The task is to find the biaxial strain in the (0001) plane at which the density of LiGaGe (P6_3mc) reaches 4.97 g/cm³, within 0.02 g/cm³. Calculations with PBEsol in VASP 6.6.1 answer this. Calculations are available only at -2, -1, 0, +1 and +2 %.

Run 1 is at 0 % and gives 4.89 g/cm³. A result that is too low calls for a change of setting. The change is chosen because stretching a crystal usually lowers its density. −2 % is taken next. It yields 5.05 g/cm³. By a straight line through the last two results, the target lies at about −1.0 %. Of the available settings, −1 % is nearest. It yields 4.97 g/cm³. The tolerance is met. The search took three runs in total.